### Finding the pressure that gives CoAgO2 (P4/mmm) a chosen density

The task is to find the pressure that brings the density of CoAgO2 (P4/mmm) to 7.9 g/cm³, within 0.1 g/cm³. Each run is a PBE calculation in VASP. Only the settings 0, 4, 8 and 16 GPa are open to us.

We begin at 0 GPa. The result is 7.2 g/cm³. So far the value is too low. We know that pressure raises the density. The search therefore moves to 8 GPa. The result is 7.6 g/cm³. Draw a straight line through the last two results. It meets the target near 14.0 GPa. We run the nearest setting, 16 GPa, and get 7.9 g/cm³. This meets the target. At 16 GPa, the value is 7.9 g/cm³. The search took three runs.